For Au (fcc), the question is what biaxial strain in the (111) plane gives a strain normal to the plane of -1.0 %, within 0.2 %. Runs at different settings were calculated in UPET with PET-OMAD-S. Calculations can only be carried out at the following settings: -1.5, -0.75, +0.75 and +1.5 %.

The search starts at -1.5 %, where the result is 2.3 %. At this stage the value is too high. Since a crystal that is stretched in a plane usually gets thinner across it, the search moved to +0.75 %, and the calculation there gave -1.1 %. This meets the target of -1.0 % within the tolerance, and the search ends. If the runs are interpolated, the setting for exactly -1.0 % comes out as about +0.684 %.